Which of 12 crystals of space group Pmn2_1 that contain germanium has a density of states near the Fermi level of 0.226 states/eV per atom, to within 0.010 states/eV per atom? The density of states near the Fermi level is calculated with LDA in SIESTA 5.4.2, one candidate at a time.

We begin with the volume per atom of each candidate, known from previous calculations and set out below.

| candidate | volume per atom (Å³) |
|---|---|
| PdPtSiGe | 15.1 |
| Pt2SiGe | 15.4 |
| CoPdGe2 | 14.0 |
| Pd2GeSn | 17.2 |
| CoPtSiGe | 13.6 |
| PtIrSiGe | 14.9 |
| TiPdSiGe | 14.5 |
| TiCoSiGe | 13.0 |
| TiNiGe2 | 14.1 |
| TiNiSiGe | 13.2 |
| Ru2SiGe | 13.7 |
| NiPdGe2 | 14.3 |

In earlier results for crystals of space group Pmn2_1 that contain germanium, those with a larger volume per atom have mostly had a lower density of states near the Fermi level, so we choose candidates with this in mind.

1. The first candidate is CoPdGe2, whose density of states near the Fermi level comes out at 0.382 states/eV per atom.
2. Since the value is too high, we choose Pt2SiGe, with a larger volume per atom of 15.4 Å³, and obtain 0.231 states/eV per atom.

So this is the crystal we were seeking, and no further candidates need be examined.